The aim is to find which of 12 crystals of the Cu3Au type has a transverse speed of sound of 1.816 km/s, within 0.070 km/s. The transverse speed of sound is calculated with PET-OMAD-S in UPET, one candidate at a time.

The following table lists the candidates together with their known mean atomic mass.

\begin{tabular}{lr}
\hline
candidate & mean atomic mass (u) \\
\hline
LuIn3 & 130 \\
Pt3Ru & 172 \\
CaLa3 & 114 \\
Ni3Ge & 62 \\
Ag3Rh & 107 \\
LuPd3 & 124 \\
AuPt3 & 196 \\
Ni3Pb & 96 \\
Ag3Sn & 111 \\
CdPt3 & 174 \\
ZrAl3 & 43 \\
AgRh3 & 104 \\
\hline
\end{tabular}

Among crystals of the Cu3Au type, a higher mean atomic mass has mostly gone together with a lower transverse speed of sound in earlier results, and the search uses this as a guide. The search starts with AgRh3. Its calculated transverse speed of sound is 2.847 km/s. As the result exceeds the target, we turn to a crystal with a higher mean atomic mass, namely Pt3Ru (172 u), which yields 2.422 km/s. The value is above the target. The next candidate therefore has a higher mean atomic mass: AuPt3, at 196 u, gives 1.381 km/s. A straight line through the last two results puts the target at a mean atomic mass of about 186 u. Of the candidates left, CdPt3 (174 u) comes nearest, and it gave 1.762 km/s. This is the crystal the search was looking for, so no further candidates need to be checked.